Among 13 crystals that contain tungsten, a crystal with a mean nearest-neighbour distance of 2.02 Å, within 0.03 Å, was sought. The mean nearest-neighbour distance was calculated for one candidate at a time with r2SCAN in the unnamed code.

Known values of the mean atomic mass for the candidates are as follows.

| candidate | structure | mean atomic mass (u) |
|---|---|---|
| Pd3Rh5W | Imm2 | 113 |
| Ti2RuWO8 | Cm | 42 |
| HfNb2WO8 | C2/m | 56 |
| Hf3W3C5 | Cm | 104 |
| WSn3O8 | Immm | 56 |
| CoW7 | C2/m | 168 |
| W3Mo5 | Im-3m | 129 |
| W4SiGe7 | Imm2 | 106 |
| CuIr2W | P4/mmm | 158 |
| Ta2PtW | P4/mmm | 185 |
| W2TeO9 | Cmmm | 53 |
| TiWC | P3m1 | 81 |
| TiWGe2 | P4mm | 94 |

The choice of candidates relied on earlier results for crystals that contain tungsten, in which the mean nearest-neighbour distance is mostly larger where the mean atomic mass is higher.

For Ta2PtW, the first candidate, the calculated mean nearest-neighbour distance is 2.79 Å. Since the value exceeds the target, TiWC was taken next because of its lower mean atomic mass of 81 u. The result is 2.12 Å. Too high. Moving to a lower mean atomic mass, the next candidate is HfNb2WO8 (56 u), which yields 2.01 Å. This crystal is the one sought, and the search ends after three runs.